For GaAlN2 (P-4m2), the biaxial strain in the (110) plane is to be found at which the minimum direct gap equals 2.330 eV within 0.020 eV. Runs are made with PBE+D3(BJ) in GPAW 26.7.0. Runs are limited to the following settings: -1.5, 0, +1.5 and +3 %.

At 0 %, a value of 2.688 eV is obtained. The value is above the target, and the direction of change is not yet known, so +3 % is tried next. It gives 2.336 eV. Agreement with the target within the tolerance is reached, and the search is closed, two runs having been made.